Our goal here: a mean nearest-neighbour distance of 2.608 Å for CuSn (NiAs type), within 0.001 Å, by choosing the right strain along [0001] under uniaxial stress. All runs are done with PET-MAD-S 1.6 in UPET. Calculations are limited to this set: -0.5, 0, +0.5 and +1 %.

Starting at 0 %, we obtain 2.602 Å. The result so far is too low. Since stretching a crystal usually moves its atoms apart, the next run uses +1 %, which gives 2.614 Å.

The linear estimate from the last two runs is about +0.50 %. At +0.5 %, the nearest available setting, we get 2.608 Å. That is close enough to 2.608 Å, and the search ends after three runs.